**Finding a crystal with a specified elastic constant C11 among crystals of space group I-42d**

We screen 14 crystals of space group I-42d for an elastic constant C11 of 42 GPa, with a tolerance of 8 GPa. Each calculation uses PET-OMAD-S in UPET 0.3.1 and treats a single candidate.

The following table lists the volume per atom of every candidate from earlier calculations.

| candidate | volume per atom (Å³) |
|---|---|
| LiPN2 | 9.344 |
| Ga2BiP | 24.967 |
| MgGeAs2 | 24.640 |
| AlCuS2 | 18.047 |
| AuBS2 | 15.618 |
| LiAlS2 | 19.529 |
| Ga2SbP | 23.792 |
| NaAlS2 | 22.322 |
| MgGeP2 | 21.944 |
| MgGeN2 | 11.783 |
| SiSe2 | 25.373 |
| ZnSnSb2 | 30.946 |
| Mg2TeSe | 29.549 |
| KGaS2 | 24.773 |

The choice of candidates follows a trend in earlier results for crystals of space group I-42d. There, a larger volume per atom mostly comes with a lower elastic constant C11.

We start with MgGeAs2, which gives 82 GPa.

This exceeds the target. The next candidate has a larger volume per atom. We choose Mg2TeSe, with 29.549 Å³, which yields 46 GPa.

The search is complete after two runs, as this crystal meets the target within the tolerance.